Using PET-OMAD-S in UPET, we look for the pressure that brings the lattice parameter b of ScBP2 (Amm2) to 5.04 Å, within 0.02 Å. You may choose only among 0, 4, 8 and 12 GPa, since no other settings can be run.

The first run, at 4 GPa, gives 5.25 Å. We know that pressure usually shortens the lattice parameters. With the current value too high, this points to 8 GPa as the next setting, which gives 5.14 Å.

The last two runs define a straight line, which crosses the target at about 11.6 GPa. At 12 GPa, the nearest available setting, the result is 5.04 Å. This meets the tolerance, and the search finishes.

All runs described so far are summarised below, in the order in which they were performed.

| pressure (GPa) | b (Å) |
|---|---|
| 4 | 5.25 |
| 8 | 5.14 |
| 12 | 5.04 |